GaAs (zinc blende): finding the thickness of a film with (110) faces that gives the wanted minimum direct gap

Goal for GaAs (zinc blende): find the thickness of a film with (110) faces that gives a minimum direct gap of 2.023 eV, to within 0.050 eV. Runs are done in the unnamed plane-wave code at the r2SCAN+D3(BJ)+SOC level. Geometries come from an earlier relaxation with PBE. The available settings are 4.1, 8.1, 12.2 and 16.3 Å, and no others can be run.

First run at 16.3 Å: 1.010 eV. First run used the outermost setting, and the value was too low. That leaves settings on one side only. Next: 12.2 Å, which gives 1.168 eV. Not yet at the target, though the trend is right. At 4.1 Å the result is 2.026 eV. That is within the tolerance of the target, so the search stops here.